The longitudinal speed of sound of Al3GaSb4 (P-43m) as a function of share of Sb replaced by As

Using r2SCAN in VASP, we search for the share of Sb replaced by As at which Al3GaSb4 (P-43m) has a longitudinal speed of sound of 4.877 km/s, to within 0.050 km/s. Calculations are available only at 0, 25, 50, 75 and 100 %.

A first run at 75 % returns 5.429 km/s. The value is too high. One run cannot indicate the direction, so we add a second run at 50 %, which gives 5.147 km/s.

A straight line through the two most recent points meets the target near 26 %. The run at 25 %, the nearest possible setting, yields 4.906 km/s. This result lies within the tolerance, which ends the search after three runs.